Problem: for NbWTeSe3 (P3m1), which biaxial strain in the (0001) plane brings the density to 8.263 g/cm³ within 0.040 g/cm³? Each trial is a PBE+D3(BJ) calculation in GPAW. Runs are possible only at -3, -1.5, 0, +1.5 and +3 %.

Start at −3 %: the result is 8.623 g/cm³. With the value too high and given that stretching a crystal usually lowers its density, the search moves to 0 %. Result: 8.261 g/cm³.

This is within the tolerance, and the search stops here, after two runs. To hit 8.263 g/cm³ exactly, interpolation between the runs suggests about −0.02 %.